Finding the share of In replaced by Ga that gives InSe (C2/m) a target lattice parameter b

The aim of this search is to find the share of In replaced by Ga at which the lattice parameter b of InSe (C2/m) reaches 4.57 Å, within 0.02 Å. Each run is a PBE+D3(BJ) calculation in VASP 6.6.1. Calculations are possible at 0, 25, 50, 75 and 100 %. Settings in between these values are not covered.

A first run is made at 0 %. It gives 4.50 Å. Because the first run was made at an extreme setting and came out too low, every remaining choice lies on one side of it. The workflow therefore moves to 50 %, and this run returns 4.64 Å. The last two results define a straight line that reaches the target at about 25 %. Since the closest setting available is 25 %, the next run uses it and gives 4.56 Å. That is close enough to the target of 4.57 Å, and the search stops after three runs.

Here is the complete set of runs from this workflow, arranged by the order of execution.

```
share replaced (%)	b (Å)
0	4.50
50	4.64
25	4.56
```